Which of 8 crystals of space group Pm that contain sulfur has a band gap of 1.65 eV, within 0.03 eV? The band gap is calculated with GLLB-SC in GPAW, one candidate at a time. Structures: relaxed with r2SCAN+rVV10 before these calculations.

The mean atomic mass, already known, is listed for each candidate:

\begin{tabular}{lr}
\hline
candidate & mean atomic mass (u) \\
\hline
Ge5Sn3Se4S4 & 72.7 \\
Sn4Se3S & 93.0 \\
GeSnSeS & 75.6 \\
Ge4Te2SeS & 82.1 \\
Ge4Te3S & 88.2 \\
Sn4Te2SeS & 105.1 \\
Ge2SeS & 64.1 \\
Ge4Se3S & 69.9 \\
\hline
\end{tabular}

The choice is guided by earlier results for crystals of space group Pm that contain sulfur: a higher mean atomic mass mostly means a smaller band gap.

1. Sn4Te2SeS comes first and yields 0.93 eV.
2. The result is too low. Ge4Te2SeS, with the lower mean atomic mass of 82.1 u, follows and gives 0.81 eV.
3. Against the rule of thumb, Ge4Te2SeS lands further from the target. Mean atomic mass alone does not decide, and the search goes on. Since the result falls short of the target, Ge4Se3S follows, its mean atomic mass being lower at 69.9 u. The result is 1.63 eV.

This is the crystal sought. The search took three runs.